**Identification of a crystal with a given maximum zone-centre phonon frequency without LO shift among crystals that contain germanium**

This section searches 9 crystals that contain germanium for a maximum zone-centre phonon frequency without LO shift of 174 cm⁻¹ within 10 cm⁻¹, calculating one candidate at a time with PET-MAD-S 1.6 in UPET.

Earlier calculations provide the mean nearest-neighbour distance for all candidates. These values are collected below.

```
candidate         mean nearest-neighbour distance (Å)
Ge3P4 (P31c)                                   2.3258
ThGeTe (I4/mmm)                                3.1132
Zr2Ge2PI (P4mm)                                2.7330
Li2WGeTe6 (R3)                                 2.7175
Ge3TeSe2 (C2/c)                                2.7831
Ge3Sn (P3m1)                                   2.5225
InGeSbS4 (I-4m2)                               2.5996
W10Si5Ge (Fmm2)                                2.5141
TaSi4Ge4C (Cm)                                 2.2087
```

The selection relies on a trend found earlier for crystals that contain germanium: a larger mean nearest-neighbour distance mostly accompanies a lower maximum zone-centre phonon frequency without LO shift.

InGeSbS4 is calculated first and gives 275 cm⁻¹.

The value lies above the target. Choosing a larger mean nearest-neighbour distance, the next candidate is Ge3TeSe2 at 2.7831 Å, giving 178 cm⁻¹.

Since this crystal matches the target of 174 cm⁻¹, the search concludes with it.